## Picking one of the crystals that contain selenium by its density

I searched 11 crystals that contain selenium for one with a density of 5.410 g/cm³, allowing 0.060 g/cm³ either way. The density of each candidate came from a separate PBE calculation in VASP.

The table below gives the mean atomic mass of each candidate, which was known in advance.

| candidate | mean atomic mass (u) |
|---|---|
| MnCu2SnSe2S2 (P-42_1m) | 65.35 |
| Cu2GeSe3 (Imm2) | 72.77 |
| Sn4Se3S (Pm-3m) | 92.98 |
| MgCr2Se4 (spinel) | 63.45 |
| LaAsSe3 (P2_1/m) | 90.15 |
| MgZn4Se5 (R3m) | 68.07 |
| Sn4Te3Se (R-3m) | 117.08 |
| Sn3TeSe2 (P-3m1) | 106.95 |
| GaSbTe2Se (Imm2) | 105.13 |
| Cd2HgSe2S (I-4m2) | 102.57 |
| Na2La2SeO3 (Imm2) | 56.35 |

A helpful pattern from earlier work on crystals that contain selenium is that those with a higher mean atomic mass mostly have a higher density. We can use that to decide which candidate to try.

Starting with MgZn4Se5, the calculated density is 4.663 g/cm³. Too low, so the next choice is a crystal whose mean atomic mass is higher. That is Sn4Se3S, at 92.98 u, and it comes out at 5.681 g/cm³. From a linear estimate based on the last two results, a mean atomic mass of about 86.35 u is needed. Among the remaining crystals LaAsSe3, at 90.15 u, is nearest to that. It gives 5.730 g/cm³. Against expectation, the result for LaAsSe3 is further from the target. The mean atomic mass is evidently not the whole story, so the search continues. Being too high, the result points towards a lower mean atomic mass. The choice falls on Cu2GeSe3 (72.77 u), which gives 5.392 g/cm³. That is close enough to 5.410 g/cm³, so the search stops with this crystal.